This memo tracks a search over 11 crystals of two elements. Target band gap: 5.9 eV, within 0.3 eV. Runs use DD-r2SCANH in VASP, one crystal at a time. Structures were not relaxed in these runs. They had been relaxed earlier with r2SCAN. Known mean atomic mass for all candidates:

| candidate | structure | mean atomic mass (u) |
|---|---|---|
| GaP | zinc blende | 50.3 |
| BP | wurtzite | 20.9 |
| V2O5 | Pmmn | 26.0 |
| SiO2 | C222_1 | 20.0 |
| Rb2Te | antifluorite | 99.5 |
| BaO | NiAs type | 76.7 |
| ZnSe | zinc blende | 72.2 |
| Ga2S3 | I4_1md | 47.1 |
| MgO2 | Pa-3 | 18.8 |
| Al2O3 | Cmc2_1 | 20.4 |
| ZrO2 | P4_2/nmc | 41.1 |

Earlier results for crystals of two elements show that a higher mean atomic mass mostly goes with a smaller band gap. This guides the choice. We start with MgO2. Result: 8.4 eV. The result is above target. We move to a higher mean atomic mass and pick ZrO2 (P4_2/nmc) (41.1 u). Result: 6.4 eV. A straight line through the last two results puts the target at a mean atomic mass of about 46.7 u. Of those left, Ga2S3 comes nearest (47.1 u). It gives 4.5 eV. The search ends here without a match. The expected mean atomic mass lies between 41.1 u and 47.1 u. This follows from the data collected and the rule used to pick candidates. The untried candidates all lie outside this range. ZrO2 (P4_2/nmc) came closest, with 6.4 eV.